Here the task is to find, among 14 crystals that contain tellurium, a crystal whose maximum zone-centre phonon frequency without LO shift is 178 cm⁻¹, with a tolerance of 8 cm⁻¹. Each candidate is calculated separately with PBE+D3(BJ), running SIESTA.

From earlier calculations I already know the mean nearest-neighbour distance of each candidate:

| candidate | mean nearest-neighbour distance (Å) |
|---|---|
| MgZn3Te2S2 (P3m1) | 2.49 |
| Na2Cd3Te4 (P-43m) | 2.89 |
| Bi2Sb2Te5S (C2/m) | 3.04 |
| BaLiTeF (P4/nmm) | 2.72 |
| Ga2TeSe (P-6m2) | 2.53 |
| HgPbTeSe (R3m) | 2.79 |
| HgPbTeSe (P3m1) | 2.81 |
| Ga2TeSe (P-3m1) | 2.53 |
| InTe (P6_3/mmc) | 2.84 |
| Na2Te3 (Cmce) | 3.10 |
| MgCdTeS (P3m1) | 2.56 |
| ZnHgTeSe (Pmm2) | 2.60 |
| MgHgTeSe (R3m) | 2.67 |
| CdTe (zinc blende) | 2.81 |

Earlier results tell me that, for crystals that contain tellurium, the maximum zone-centre phonon frequency without LO shift mostly goes down when the mean nearest-neighbour distance goes up. This guides which candidate I try next.

1. My first choice is MgZn3Te2S2, with a result of 354 cm⁻¹.
2. That is too high, so I turn to a crystal with a larger mean nearest-neighbour distance: Na2Cd3Te4, at 2.89 Å. It gives 231 cm⁻¹.
3. A linear estimate from the last two runs gives a mean nearest-neighbour distance of about 3.06 Å. The closest candidate still available is Bi2Sb2Te5S, at 3.04 Å, and it comes out at 171 cm⁻¹.

With 171 cm⁻¹, Bi2Sb2Te5S meets the target. I needed three runs to get there.